## Volume per atom of GaP (zinc blende) as a function of pressure

The pressure at which GaP (zinc blende) attains a volume per atom of 20.02 Å³, within 0.09 Å³, is sought through calculations with PBE in CP2K 2026.2. Values exist only at 0, 2, 4 and 8 GPa, with no intermediate settings.

Initially, at 0 GPa, the value is 20.98 Å³.

It is known that pressure lowers the volume per atom. As the value obtained so far is too high, 2 GPa is chosen next and yields 20.48 Å³.

By a straight line through the two latest runs, the target lies at about 3.8 GPa, so 4 GPa is next, giving 20.03 Å³.

This is within the tolerance of the target, and the search ends.